Target lattice parameter a for GaN (wurtzite): a search over share of N replaced by P

The aim is to find the share of N replaced by P at which GaN (wurtzite) has a lattice parameter a of 3.669 Å, to within 0.030 Å. I use MACE-MPA-0 in MACE. The settings I can compute are limited to 0, 16.7, 66.7, 83.3 and 100 %.

Starting at 100 %, I get 3.895 Å.

My first run used the setting at one end of the range, and its result came out too high. That leaves only settings on one side, so I ran 66.7 % next, which gives 3.648 Å. That is within the tolerance, so the search ends here.